Question: at which strain along [0001] under uniaxial stress does the density of CdPbSeS (R3m) reach 7.175 g/cm³, within 0.005 g/cm³? We answer it with calculations using PBE in GPAW 26.7.0. The available settings are -2, -1, 0, +1 and +2 %. There are no runs at any other setting.

The first calculation, at +1 %, yields 7.099 g/cm³. We know that stretching a crystal usually lowers its density. With the current value too low, that points to -1 %, and the run there gives 7.148 g/cm³.

On a straight line through the last two results, the target sits at about -2.1 %. At -2 %, the nearest setting, we get 7.172 g/cm³. Inside the tolerance. The search finishes after three runs.

Here are all the runs from above, in the order they were done.

| strain (%) | density (g/cm³) |
|---|---|
| 1 | 7.099 |
| -1 | 7.148 |
| -2 | 7.172 |